For Bi2TeSe2 (single layer), the biaxial strain in its plane is sought at which the electron affinity comes to 4.983 eV (within 0.020 eV). The runs use PBE in GPAW. Runs are possible only at the following settings: -2, -1, 0, +1 and +2 %.

At 0 % the first run gives 4.862 eV.

This is too low, and one run does not show which way to go. A second run at +2 % gives 5.084 eV.

A straight line through the last two runs reaches the target at about +1.1 %. The nearest available setting is +1 %, which gives 4.977 eV.

This lies within the tolerance of the target, so no further run is needed. Total: three runs.